The question is at which biaxial strain in the (001) plane the in-plane stress of HfSiC2 (P-4m2) reaches 5.1 GPa, within 0.5 GPa. We answer it with PBEsol calculations in SIESTA. The set of possible runs is limited to -2, -1, +1 and +2 %.

At -1 %, the first calculation comes out at -2.8 GPa. The current value is too low. It is known that more stretching needs more tensile stress. Following that, the next setting is +2 %, with a result of 4.9 GPa. That meets the target of 5.1 GPa within the tolerance. The search took two runs in total.